**Finding the biaxial strain in the (001) plane at which AlIn3As2P2 (Cm) reaches a chosen volume per atom**

This part asks at which biaxial strain in the (001) plane the volume per atom of AlIn3As2P2 (Cm) comes to 24.968 Å³, with a tolerance of 0.060 Å³. To answer this, calculations were run with PBEsol in VASP. It should be kept in mind that runs are possible only at -2, -1, 0, +1 and +2 %.

A first run is made at -1 %, and it gives 25.077 Å³. Because stretching a crystal usually gives it more volume, and the value at this point is too high, it makes sense to move to -2 %. This run gave 24.798 Å³. The target of 24.968 Å³ lies between the results for -2 % and -1 %, which are neighbouring settings, but neither result is within the tolerance. The closest is -1 %, with 25.077 Å³. A straight line between the two results reaches the target at about -1.4 %.